I looked for the biaxial strain in the (110) plane at which NbAs (I4_1md) has a minimum optical phonon frequency of 148 cm⁻¹, within 1 cm⁻¹. The runs used LDA in the unnamed code. Keep in mind that the settings are limited to -2, -1, 0, +1 and +2 %.

The first run, at 0 %, gave 152 cm⁻¹.

The value was too high. With one point I didn't know the direction, so I tried -2 %. That gave 155 cm⁻¹.

From the last two runs, a linear estimate gives roughly +2.7 %. So I ran +2 %, the nearest setting. That gave 145 cm⁻¹.

Drawing a straight line through the last two points gives about +0.8 %. The closest I could run was +1 %, which gave 149 cm⁻¹.

This lies within the tolerance of the target. The search took four runs.